# Finding the biaxial strain in the (010) plane that gives CoNi2Cu3P3 (Amm2) the wanted volume per atom

We want the biaxial strain in the (010) plane at which CoNi2Cu3P3 (Amm2) has a volume per atom of 11.80 Å³, within 0.01 Å³. The calculations for this are done with PBE in VASP 6.6.1. We can only run the calculations at the following settings: -1.5, -1, -0.5 and 0 %. Values in between are not available.

We start at 0 % and get 11.90 Å³. Our result is too high, so we need to move the setting. We know that stretching a crystal usually gives it more volume. That points us to −0.5 %, which gives 11.85 Å³. Following a straight line through the last two runs, the target should be at about −1.00 %. So we try −1 %, the nearest available setting, and get 11.80 Å³. That is close enough to the target of 11.80 Å³, so the search stops here after three runs.